# Mg2ZnO3 (Immm): finding the biaxial strain in the (001) plane that gives the wanted mean nearest-neighbour distance

The mean nearest-neighbour distance of Mg2ZnO3 (Immm) should come to 2.134 Å (tolerance 0.002 Å). The biaxial strain in the (001) plane is varied, and each setting is calculated with PBEsol in SIESTA. We can set up runs at 0, +1.5, +3 and +4.5 % and at no other setting.

At 0 % the result is 2.112 Å.

Current value too low. As stretching a crystal usually moves its atoms apart, +3 % is the setting to try now. It gives 2.134 Å.

That is within the tolerance of the target, so the search stops here.